**Search of crystals of three elements for a set value of bulk modulus**

This section records a search among 13 crystals of three elements for one with a bulk modulus of 69.70 GPa, with a tolerance of 2.00 GPa. Candidates are calculated one after another with PBE+D3 using CP2K. The table below gives the mean nearest-neighbour distance of each candidate, taken from earlier calculations.

| candidate | structure | mean nearest-neighbour distance (Å) |
|---|---|---|
| GaGeSn2 | Cm | 2.7693 |
| SiGeSn2 | P-4m2 | 2.6455 |
| ZnSnN2 | P-4m2 | 2.0756 |
| CdZnS2 | P3m1 | 2.3922 |
| Mg3ZnSe4 | Pm-3m | 2.7359 |
| AlInP2 | R3m | 2.4162 |
| CsRbCl2 | R-3m | 3.4413 |
| Ga4SbP3 | P-43m | 2.4330 |
| LiSbSe2 | R-3m | 2.8258 |
| GaAgTe2 | I-42d | 2.6855 |
| AlBAs2 | P-4m2 | 2.2275 |
| Sb2Te2S | R3m | 2.9347 |
| In2SeS | P-3m1 | 2.6097 |

For crystals of three elements, previous results indicate that the mean nearest-neighbour distance and the bulk modulus tend to move in opposite directions, a larger mean nearest-neighbour distance mostly accompanying a lower bulk modulus. The next candidate is chosen with this in mind.

1. Beginning with LiSbSe2, the result is 43.17 GPa.
2. The result is below the target, which points to a crystal with a smaller mean nearest-neighbour distance. AlInP2, whose mean nearest-neighbour distance is 2.4162 Å, gives 72.07 GPa.
3. On a straight line through the two latest results, the target corresponds to a mean nearest-neighbour distance of about 2.4498 Å. Among the remaining candidates Ga4SbP3 is nearest, with 2.4330 Å. Its value is 68.52 GPa.

The search therefore ends here, after three runs, with this crystal as the answer.